Screening films with (001) faces for a target electron affinity

Which of 10 films with (001) faces has an electron affinity of 4.34 eV, to within 0.20 eV? To answer this, candidates are calculated one after another with HSE06@PBE in GPAW. The geometries were taken from an earlier relaxation with PBEsol.

Values of the band gap from earlier calculations are listed below for all candidates.

```
candidate     crystal structure                     film  band gap (eV)
MgZn2O3(001)               Immm                   18.0 Å           2.63
Ba2SnO4(001)                  –  13 Å, Ba at the surface           3.94
CsCNO(001)                 Pnma                   11.2 Å           5.68
SiGe(001)                  C2/c          8.3 Å, H-capped           2.07
Hg2P3Cl(001)               C2/c                   11.2 Å           0.55
GaInO3(001)                C2/m                   11.8 Å           2.15
AlGaO3(001)                C2/m                   22.2 Å           3.75
LiGaO2(001)            P4_12_12                    9.6 Å           4.38
CdS2(001)                  Pa-3                    9.4 Å           2.03
PbSe(001)             rock salt                   15.2 Å           0.97
```

Among films with (001) faces, a larger band gap has in earlier results mostly gone with a smaller electron affinity, and the selection is guided accordingly.

CsCNO(001) is calculated first. Its electron affinity is 0.96 eV.

This is too low, so a crystal with a smaller band gap is taken next. The choice is GaInO3(001), with a band gap of 2.15 eV, and it gives 5.74 eV.

A linear estimate from the two latest results gives a band gap of approximately 3.18 eV. Of the candidates not yet calculated, MgZn2O3(001) lies nearest at 2.63 eV, and it yields 4.50 eV.

The target is met by MgZn2O3(001), whose calculated value is 4.50 eV.